We look among 13 crystals that contain palladium for one with a maximum atomic spin moment of 2.93 μB, within 0.08 μB. The candidates are calculated one after the other with PBE, using VASP 6.6.1. The table below lists the mean nearest-neighbour distance of each candidate, taken from earlier calculations.

| candidate | structure | mean nearest-neighbour distance (Å) |
|---|---|---|
| Ni2PdPt | P4/mmm | 2.6328 |
| Fe2CoNi8Pd | P4/mmm | 2.4920 |
| MnPd | R-3m | 2.6990 |
| Fe2Pd9Pt | P4/mmm | 2.7190 |
| Fe2Co2NiPd | P4/mmm | 2.4537 |
| Fe9PdPt2 | P4/mmm | 2.6328 |
| Co3Ni3Pd2 | Pm | 2.5026 |
| FePd | R-3m | 2.6806 |
| MnFe2CoPd2 | P2/m | 2.5165 |
| Fe2PdPtB2 | Fmm2 | 2.2769 |
| Fe2CoPd | Cmmm | 2.6064 |
| MnPd2Sb | Heusler | 2.8024 |
| Co3Pd | Cmmm | 2.5772 |

Since earlier results for crystals that contain palladium show the maximum atomic spin moment mostly to be larger when the mean nearest-neighbour distance is larger, the candidates are chosen with this in mind.

First, Fe2Co2NiPd is calculated, giving 2.75 μB. That is too low, so the next candidate is a crystal with a larger mean nearest-neighbour distance: Fe2CoNi8Pd, whose mean nearest-neighbour distance is 2.4920 Å. It gives 2.88 μB. The result fits the target, so this is the crystal in question. In all, two runs were made.